Which of 8 crystals that contain lithium has a formation energy of -0.340 eV/atom, within 0.050 eV/atom? Candidates are calculated one by one with PBEsol in VASP.

The mean nearest-neighbour distance of every candidate is known from earlier calculations and listed below.

```
candidate	mean nearest-neighbour distance (Å)
CsLiNb2Se6 (R32)	2.622
LiCuRhBi (F-43m)	2.731
Li2CuAs (Heusler)	2.567
LiAg3 (P6_3/mmc)	2.806
LiAl2CuPd4 (R-3m)	2.579
Li2CuCl3 (P-3m1)	2.517
Li4ZnGeO4 (C2/m)	1.865
LiZnSb (P6_3mc)	2.710
```

In earlier results on crystals that contain lithium, mean nearest-neighbour distances and formation energies mostly rise together: a larger mean nearest-neighbour distance, a higher formation energy. That guides the choice.

A first run on CsLiNb2Se6 returns a formation energy of -0.728 eV/atom. The last result is below the target, so the search moves to a larger mean nearest-neighbour distance. LiAg3, with 2.806 Å, gives -0.129 eV/atom. Linear estimate from the last two results: a mean nearest-neighbour distance near 2.741 Å. Of the remaining candidates, LiCuRhBi, at 2.731 Å, comes nearest. Result: -0.056 eV/atom. Mean nearest-neighbour distance pointed one way, but the result for LiCuRhBi went the other. The rule of thumb has limits. To bring the value down, the next candidate has a smaller mean nearest-neighbour distance: LiZnSb (2.710 Å). It returns -0.366 eV/atom. That matches -0.340 eV/atom within the tolerance, so this is the crystal.